Our aim is a crystal with a minimum direct gap of 1.267 eV, within 0.200 eV, among 11 crystals of space group P-43m. We calculate candidates one after the other with PBE0 in VASP 6.6.1. The crystal structures come from an earlier relaxation with PBEsol.

For every candidate, the mean atomic mass is known in advance. The table lists it.

| candidate | mean atomic mass (u) |
|---|---|
| RbK3Na4Te4 | 67 |
| Cu4NF | 48 |
| Ba4GeBr4 | 105 |
| Zr3TiO8 | 37 |
| Ca4GeBr4 | 61 |
| TiSi3O8 | 22 |
| GaIn3N4 | 59 |
| Ti4PdPt3Sn4 | 113 |
| Ge3C5 | 35 |
| Hf3TiO8 | 59 |
| Ga3InAs4 | 78 |

For crystals of space group P-43m, earlier results show that the minimum direct gap mostly falls as the mean atomic mass rises, with a higher mean atomic mass giving a smaller minimum direct gap. This steers the search.

1. For Ga3InAs4, the first candidate, we get 1.605 eV.
2. The result is too high, so we move to a crystal with a higher mean atomic mass: Ba4GeBr4, with 105 u. It gives 1.184 eV.

This crystal is the one the search looks for, so it ends here.